Matching a wanted minimum direct gap within a set of crystals of space group P-3m1

Here we have 12 crystals of space group P-3m1. We want one whose minimum direct gap is 2.34 eV, give or take 0.10 eV. The runs use LDA in GPAW 26.7.0, one candidate at a time. The structures used here come from an earlier relaxation with r2SCAN.

Each candidate's mean atomic mass is known in advance. It is listed below.

```
candidate   mean atomic mass (u)
Hf2SN2                      83.4
MgBe2As2                    38.4
SrCa2P2                     45.9
Sr2CaS3                     51.9
Ba3ZrSn2O9                  59.0
InAu2BiO4                   97.7
BaSr2Ti3O9                  40.0
MgHfIn2O6                   52.8
BaHfP2O8                    42.1
LaScAl2O6                   33.4
NaLi2LaSb2                  69.9
BaHfAs2O8                   49.5
```

Earlier results for crystals of space group P-3m1 show a pattern. Those with a higher mean atomic mass mostly have a smaller minimum direct gap. We use this to choose the next candidate.

We begin with InAu2BiO4 and obtain 1.16 eV.

Too low. We need a lower mean atomic mass, so we take Hf2SN2 (83.4 u). It gives 1.84 eV.

The straight line through the last two results reaches the target at a mean atomic mass of about 72.9 u, and NaLi2LaSb2 (69.9 u) is closest among those left. It gives 0.89 eV.

The result for NaLi2LaSb2 moved away from the target, against the rule of thumb. So the mean atomic mass is not all that counts. We continue the search. Falling short of the target, I turned to a crystal with a lower mean atomic mass, SrCa2P2 at 45.9 u. It gives 1.83 eV.

This is too low. So we pick a crystal with a lower mean atomic mass: MgBe2As2, with 38.4 u. It gives 2.32 eV.

MgBe2As2 meets the target with 2.32 eV. The search took five runs.